This search looks for a crystal with a mean nearest-neighbour distance of 2.5166 Å, within 0.0090 Å, among 8 crystals of space group Amm2 that contain silicon. Each candidate in turn gets an LAK calculation in VASP 6.6.1.

Below, each candidate appears with its known mean atomic mass.

| candidate | mean atomic mass (u) |
|---|---|
| Li8SiGeO8 | 15.79 |
| Mo2Si3Ge | 58.13 |
| Ta2Si3Ge | 86.46 |
| Si3Ge4Pb | 72.75 |
| Si5Ge3 | 44.79 |
| W2Si3Ge | 87.43 |
| ZrTiSi4 | 41.91 |
| Si7Sn | 39.41 |

Among crystals of space group Amm2 that contain silicon, a higher mean atomic mass mostly goes with a larger mean nearest-neighbour distance, according to earlier results. The search uses this to choose among the candidates.

A calculation on Li8SiGeO8 opens the search and returns 1.8154 Å. Too low, so we turn to Ta2Si3Ge, whose mean atomic mass of 86.46 u is higher. It gives 2.7094 Å. A linear estimate from the last two results points to a mean atomic mass near 71.22 u. The closest remaining candidate is Si3Ge4Pb, at 72.75 u, and it yields 2.4716 Å. This concludes the search with no crystal found. The data collected so far, together with the rule that steers the search, require mean atomic mass between 72.75 u and 86.46 u for a crystal at 2.5166 Å. None of the remaining candidates meets this condition. The closest case is that of Si3Ge4Pb, at 2.4716 Å, and the search stops after three runs.